The aim was to find the biaxial strain in the (0001) plane for which the volume per atom of Na2HCl (R-3m) equals 18.323 Å³ within 0.040 Å³. All runs used PBEsol in SIESTA 5.4.2. Calculations are available only at the following settings: -2.4, -1.6, -0.8 and 0 %.

The first setting, 0 %, gives a value of 18.441 Å³.

Because stretching a crystal usually gives it more volume, a value that is too high indicates on which side the target lies. The next run was therefore made at -0.8 % and yielded 18.236 Å³. Although the target of 18.323 Å³ is bracketed by the results at the adjacent settings -0.8 % and 0 %, neither result lies within the tolerance. Of the two, -0.8 % comes closest, giving 18.236 Å³. Interpolating linearly between them places the target near -0.46 %.